The aim is to find the biaxial strain in the (001) plane at which the minimum direct gap of Mg4SiSnO8 (F-43m) reaches 3.16 eV, within 0.02 eV. Calculations with PBE in ABINIT 10.8.3 are used to answer this. At settings other than -1.5, 0, +1.5 and +3 %, no runs could be done.

A first run at 0 % results in 3.07 eV.

Too low so far, and with only one run the direction is not known. A second run at +3 % gives 2.82 eV.

From a straight line through the last two runs, the target should be reached near -1.1 %. The run at -1.5 %, the nearest available setting, gives 3.15 eV.

The result lies close enough to 3.16 eV to count as a match, and the search stopped here.